The task is to find the biaxial strain in the (110) plane that brings the volume per atom of Fe (bcc) to 11.3 Å³, within 0.1 Å³. Each run is an OFR2 calculation in VASP. Runs are available only at 0, +1, +2 and +3 %.

The first run, at +1 %, gives 11.0 Å³. So far the value is too low. We know that stretching a crystal usually gives it more volume. The search therefore moves to +2 %. The result is 11.1 Å³. The value moved toward the target but did not reach it. We continue to +3 %, which gives 11.3 Å³. This meets the target within the tolerance. The search took three runs.

All runs so far are collected below in the order in which they were carried out.

```
strain (%)  volume per atom (Å³)
1                           11.0
2                           11.1
3                           11.3
```